Goal: find a crystal among 9 crystals that contain sulfur with an elastic constant C33 of 99 GPa ± 1 GPa. Each candidate gets its own Stillinger-Weber run in LAMMPS 22 Jul 2025. Earlier calculations give the volume per atom of every candidate, listed below.

| candidate | structure | volume per atom (Å³) |
|---|---|---|
| Zn4SeS3 | P3m1 | 20.60 |
| Zn5SeS4 | R3m | 20.43 |
| ZnHg3S4 | P6_3mc | 23.72 |
| CdHg3Se2S2 | P3m1 | 26.46 |
| Hg3SeS2 | R3 | 26.08 |
| Cd5HgSe4S2 | P3m1 | 26.78 |
| Zn4HgSeS4 | R3m | 21.47 |
| Hg6SeS5 | P3m1 | 25.59 |
| Cd4Te2SeS | R3m | 29.93 |

Past results on crystals that contain sulfur point one way. A larger volume per atom usually comes with a lower elastic constant C33, and that helps decide what to try.

Starting with Zn5SeS4, the calculated elastic constant C33 is 130 GPa. That's too high, so next is a crystal with a larger volume per atom: Hg3SeS2, at 26.08 Å³. It gives 98 GPa. So this crystal is the one, and no further candidates need checking.